### Matching a desired bulk modulus within a set of crystals of space group R3m that contain copper

This search goes through 8 crystals of space group R3m that contain copper to find one with a bulk modulus of 157 GPa within 3 GPa. The calculations use EAM in LAMMPS 22 Jul 2025, one crystal at a time. The table below gives the mean nearest-neighbour distance of the candidates, as obtained in earlier calculations.

```
candidate  mean nearest-neighbour distance (Å)
Co2NiCu2                                2.5057
Al2CuAg                                 2.7377
CoNi3Cu4                                2.5101
Co2Ni3Cu2                               2.4959
Al4NiCu2                                2.6360
CoCuPt2                                 2.5711
Al2Cu2Ag                                2.7218
Al2CoCu2                                2.5920
```

The choice of candidates is guided by earlier results for crystals of space group R3m that contain copper, in which a larger mean nearest-neighbour distance mostly came with a lower bulk modulus. Starting with Al2CoCu2, we obtain a bulk modulus of 85 GPa. To bring the value up, we go to a smaller mean nearest-neighbour distance. The candidate Co2Ni3Cu2, at 2.4959 Å, gives 155 GPa. This crystal therefore meets the requirement, which completes the search.